**Progress on adjusting biaxial strain in the (001) plane to bring the strain normal to the plane of PbTe (rock salt) to a target value**

At which biaxial strain in the (001) plane does PbTe (rock salt) reach a strain normal to the plane of 0.034 %, within 0.006 %? We settle this with LDA calculations done in CP2K. Only the settings -1, -0.5, +0.5 and +1 % are available for runs.

The first run, at +0.5 %, gives -0.031 %. Our current value was too low. Physics helps here: a crystal that is stretched in a plane usually gets thinner across it. That fixes the side of the next setting, -1 %, and the run there gave 0.061 %. A linear estimate from the two most recent runs gives about -0.56 %. The nearest available setting is -0.5 %, which yields 0.031 %. This lies close enough to the target value of 0.034 %, so no further runs are needed.